Pressure as a control parameter for the density of Co4Si3Ge (R3)

Calculations with r2SCAN in GPAW 26.7.0 are used to locate the pressure at which Co4Si3Ge (R3) has a density of 7.681 g/cm³, within 0.030 g/cm³. Calculations are available only at 0, 3, 6 and 12 GPa.

A first calculation at 0 GPa yields 7.434 g/cm³.

So far the value is too low. It is known that pressure raises the density. The next run accordingly used 6 GPa and obtained 7.617 g/cm³.

The direction was right, but the step fell short, so the search proceeds to 12 GPa. The result is 7.784 g/cm³.

The neighbouring settings 6 GPa and 12 GPa give results on either side of 7.681 g/cm³, both outside the tolerance. No setting in the search satisfies it. The best available is 6 GPa, with 7.617 g/cm³, while a linear estimate puts the target at about 8.3 GPa.

The table below lists all runs described above in the order in which they were carried out.

| pressure (GPa) | density (g/cm³) |
|---|---|
| 0 | 7.434 |
| 6 | 7.617 |
| 12 | 7.784 |